## Reaching a set mean nearest-neighbour distance in CrFe3O6 (R3) by changing the biaxial strain in the (0001) plane

Target: a mean nearest-neighbour distance of 1.933 Å for CrFe3O6 (R3), with a tolerance of 0.002 Å. We vary the biaxial strain in the (0001) plane and calculate each case with rigid-ion Morse in LAMMPS. The settings we can actually compute are -2, -1, 0, +1 and +2 %, and no others.

At 0 % the result is 1.916 Å.

So far the result is too low. The physics helps here: stretching a crystal usually moves its atoms apart. Following that, we run +2 % and obtain 1.933 Å.

That is inside the tolerance. No further runs are needed.